## The volume per atom of SiH9C3Cl (P2_1/m) as a function of biaxial strain in the (100) plane: work so far

Using HSE06+D3 in VASP 6.6.1, we search for the biaxial strain in the (100) plane that brings the volume per atom of SiH9C3Cl (P2_1/m) to 11.73 Å³, accepting any result within 0.03 Å³. The calculations can be done at 0, +1, +2 and +3 % and at no other settings.

The search begins at +2 %, with a result of 11.53 Å³. Our current value was too low. Physics helps here: stretching a crystal usually gives it more volume. That fixes the side of the next setting, +3 %, and the run there gave 11.71 Å³. That result falls inside the tolerance, and the search ends after two runs.